Which of 12 crystals of space group Pmm2 that contain silicon has a maximum zone-centre phonon frequency without LO shift of 387.6 cm⁻¹, within 10.0 cm⁻¹? To find out, the maximum zone-centre phonon frequency without LO shift is calculated with PET-OMat-S in UPET, one candidate at a time. Earlier calculations give the mean nearest-neighbour distance of each candidate, as listed below.

| candidate | mean nearest-neighbour distance (Å) |
|---|---|
| NiIrSi2 | 2.378 |
| Hf4Ta3VSi8 | 2.617 |
| Ti2VMoSi4 | 2.569 |
| ZrWMo2Si4 | 2.530 |
| Ti2Ni3PdSi2 | 2.481 |
| ZrNbSiGe | 2.676 |
| Si5Ge3 | 2.399 |
| SiSnPbC | 2.211 |
| Si5Ge2PbC4 | 2.074 |
| Hf2Ti3W3Si8 | 2.603 |
| TiMoSi2 | 2.616 |
| Ti2NbNiSi8 | 2.487 |

The search is guided by earlier results for crystals of space group Pmm2 that contain silicon, in which a larger mean nearest-neighbour distance usually came with a lower maximum zone-centre phonon frequency without LO shift.

1. Calculated first, Si5Ge3 yields a maximum zone-centre phonon frequency without LO shift of 478.6 cm⁻¹.
2. That is too high, so the next candidate should have a larger mean nearest-neighbour distance: ZrWMo2Si4, at 2.530 Å. It gives 421.0 cm⁻¹.
3. The last two results, taken along a straight line, suggest a mean nearest-neighbour distance of about 2.606 Å. Among the remaining candidates, Hf2Ti3W3Si8 with 2.603 Å lies closest. Its result is 410.5 cm⁻¹.
4. The result lies above the target. We move to a crystal with a larger mean nearest-neighbour distance, TiMoSi2 (2.616 Å), and get 425.6 cm⁻¹.
5. Against the rule of thumb, TiMoSi2 takes us further from the target. The mean nearest-neighbour distance is evidently not the only thing that counts, and the search continues. Since the result is too high, the search turns to ZrNbSiGe, whose mean nearest-neighbour distance is larger at 2.676 Å. Its result is 339.4 cm⁻¹.
6. A straight-line estimate from the last two runs calls for a mean nearest-neighbour distance of around 2.642 Å. Next comes Hf4Ta3VSi8, the nearest remaining candidate at 2.617 Å, which gives 385.7 cm⁻¹.

That is close enough to the target to end the search, after six runs, with this crystal.